Step by step: choosing the biaxial strain in the (010) plane for a wanted density in Zr3HfO8 (Amm2)

Our goal was a density of 7.12 g/cm³, within 0.01 g/cm³, for Zr3HfO8 (Amm2). The question was which biaxial strain in the (010) plane gave this, and we found out by calculation with r2SCAN in VASP. We could only run calculations at -1, -0.5, 0, +0.5 and +1 %, so we limited the search to these settings.

We started at 0 % and got 7.16 g/cm³. We were too high at this stage. Since stretching a crystal usually lowers its density, we moved to +1 %, on the side that should correct this. That run gave 7.07 g/cm³.

A straight line through the last two runs reached the target at about +0.44 %. The nearest setting available was +0.5 %, which gave 7.12 g/cm³. That result fell within the tolerance of the target, and we ended the search after three runs.